This section finds, by PBE+D3(BJ) calculations in GPAW, the strain along [1-100] under uniaxial stress at which the uniaxial stress of WMoS4 (P-6m2) comes within 0.5 GPa of −2.0 GPa. Calculations are available only at -2, -1, +1 and +2 %.

Run 1: −2 %, result −4.8 GPa. It is known that more stretching needs more tensile stress. As the value so far is too low, the search continued with −1 %. The result was −2.3 GPa. This satisfies the tolerance for the target value −2.0 GPa, and the search ends after two runs.